For NbWSn2S8 (Cm), which strain along [100] under uniaxial stress brings the volume per atom to 20.565 Å³, within 0.020 Å³? We calculate it with PBE+D3(BJ), using GPAW. The available runs are at 0, +1, +2 and +3 % only.

The first run, at 0 %, gives 20.442 Å³. The current value is too low, and stretching a crystal usually gives it more volume. So the next run uses +2 %. The result is 20.684 Å³. A linear estimate through the last two runs points to about +1.0 %. We run the nearest setting, +1 %, and obtain 20.565 Å³. The result matches 20.565 Å³ within the tolerance, which ends the search after three runs.